The question is at which share of Ga replaced by Al the density of GaAs (wurtzite) reaches 4.8 g/cm³, within 0.1 g/cm³, and GFN1-xTB calculations in tblite 0.8.0 are used to find it. Runs are only possible at 0, 16.7, 50, 83.3 and 100 %, so the answer has to come from one of those settings.

The search begins at 50 %, which gives 4.5 g/cm³.

The value is below the target. With only one run there is no way to know which direction helps, so a second calculation at 16.7 % follows and yields 4.8 g/cm³.

That is within the tolerance of the target, so the search stops here.